The question was at which biaxial strain in the (001) plane the density of NbFeO4 (P2/c) reaches 5.317 g/cm³, within 0.010 g/cm³. I answered it with r2SCAN calculations in VASP 6.6.1. Only -2, -1, 0, +1 and +2 % are available as settings for these runs.

I started at 0 %, which gave 5.408 g/cm³. With the current value too high, and given that stretching a crystal usually lowers its density, the sensible next step was +2 %. It produced 5.288 g/cm³. The results at 0 % and +2 % bracket the target, so +1 % came next. That gave 5.348 g/cm³. Neither of the adjacent settings +1 % and +2 % gets within the tolerance, although 5.317 g/cm³ lies between what they give. The best of them is +2 %, with 5.288 g/cm³. By linear interpolation the target would be reached at about +1.5 %, which is not one of the available settings.

All of the runs above are collected here in the order I ran them.

| strain (%) | density (g/cm³) |
|---|---|
| 0 | 5.408 |
| 2 | 5.288 |
| 1 | 5.348 |